Target lattice parameter b for Si3Ge4Sn (Pmm2): a scan over share of Ge replaced by As

The target is a lattice parameter b of 8.403 Å for Si3Ge4Sn (Pmm2), with a tolerance of 0.010 Å. The setting varied is the share of Ge replaced by As. Each run uses PBE in VASP 6.6.1. Runs were possible only at the settings 0, 6.25, 12.5 and 25 %.

A first calculation at 6.25 % returns 8.163 Å. The result is below the target. With only one point, the direction is unknown. A run at 25 % gives 8.402 Å. The result falls within the tolerance. In total, the search took two runs.